Searching crystals that contain sulfur for a wanted density

Among 9 crystals that contain sulfur, which one reaches a density of 4.257 g/cm³, within 0.050 g/cm³? We calculate the density with MACE-MPA-0 in MACE 0.3.16, candidate by candidate. The mean atomic mass is available for all candidates:

```
candidate     structure  mean atomic mass (u)
SiGeSO3              P1                 30.13
BaNiS3         P6_3/mmc                 58.44
Cr4GaCuS8         F-43m                 42.70
ZnAg2SiSe2S2         C2                 66.41
Ba3SnS4           Pm-3m                 82.37
MnGe3S4            Pmmm                 50.13
HfCdCu2S4         I-42m                 68.28
MgPbS2             P3m1                 73.91
PbSnS2           Pmc2_1                 97.51
```

For crystals that contain sulfur, mean atomic mass and density tend to rise together. A higher mean atomic mass mostly means a higher density. This trend steers the search. The first candidate is HfCdCu2S4. Its density comes out as 5.203 g/cm³. Too high. The next choice is Cr4GaCuS8, whose mean atomic mass is lower, at 42.70 u. Its result is 3.979 g/cm³. Linear estimate from the last two results: mean atomic mass about 48.51 u. Closest remaining candidate MnGe3S4 (50.13 u) gives 4.260 g/cm³. This is the crystal we were looking for. Its result matches the target, 4.257 g/cm³.